Using SIESTA with AM05, a series of runs for CsPbBr3 (Pnma) was made to locate the share of Cs replaced by Tl that gives a band gap of 2.823 eV to within 0.020 eV. Runs are restricted to 0, 25, 50 and 75 %.

The search begins at 0 %, where the result is 2.870 eV. At the outermost setting the value already exceeded the target, which leaves settings on one side only. Of these, 50 % is run next, with a result of 2.742 eV.

Next, 25 % is chosen as the available setting nearest to 18 %, where a straight line through the last two results meets the target. It gives 2.781 eV. Between the adjacent settings 0 % and 25 % the results enclose 2.823 eV without either lying within the tolerance. A linear estimate between them gives about 13 %. The closest of the computed results is 2.781 eV, obtained for 25 %.